## Locating the biaxial strain in the (111) plane at which ZnO (zinc blende) attains a required density

This section describes a search for the biaxial strain in the (111) plane at which the calculated density of ZnO (zinc blende) equals 5.894 g/cm³ within 0.010 g/cm³. All runs used PBEsol as implemented in ABINIT 10.8.3. Runs are available at -3, -2, -1 and 0 % and at no other settings.

The initial setting of 0 % results in 5.763 g/cm³. Given that stretching a crystal usually lowers its density, and that the value found so far is too low, the search continues at -2 %. The result there is 5.895 g/cm³. As this falls within the tolerance, the search stops, having taken two runs in total. Exactly 5.894 g/cm³ would be expected near -1.98 %, as estimated by interpolation between the runs.